At which biaxial strain in the (010) plane does the volume per atom of Cd4TeS3 (Amm2) come to 28.828 Å³, to within 0.050 Å³? We answer this question with PET-OMat-S calculations in UPET 0.3.1. Runs may be carried out at 0, +1, +2 and +3 %, and at no other settings.

Starting at 0 %, we obtain 28.556 Å³. As the value found so far is too low and stretching a crystal usually gives it more volume, the search continues with +1 %. The result at this setting is 28.851 Å³. The result therefore meets the target within the tolerance. In total, two runs were needed.